Finding the biaxial strain in the (100) plane that gives GaCuAsCl (I2_12_12_1) a target band gap

At which biaxial strain in the (100) plane does the band gap of GaCuAsCl (I2_12_12_1) reach 0.566 eV, within 0.007 eV? Calculations with r2SCAN in GPAW answer this. These calculations use structures that had already been relaxed with PBE. Keep in mind that the crystal can be computed at -2.4, -1.6, -0.8 and 0 % only.

The first run, at −2.4 %, gives 0.616 eV. Next comes −1.6 %, which gives 0.580 eV. It is chosen because the first run, made at the extreme setting, gave a value that was too high, so only settings on the opposite side are left to try. Since the last step helped but fell short, the next run goes further, to 0 %, and gives 0.512 eV. The target is bracketed by the runs at −1.6 % and 0 %. We therefore calculate at −0.8 %, between these settings, and get 0.544 eV. The closest result is the one for −1.6 %, at 0.580 eV, but it is still outside the tolerance. The target of 0.566 eV lies between the results for the neighbouring settings −1.6 % and −0.8 %, and a straight line between those two results reaches it at about −1.29 %.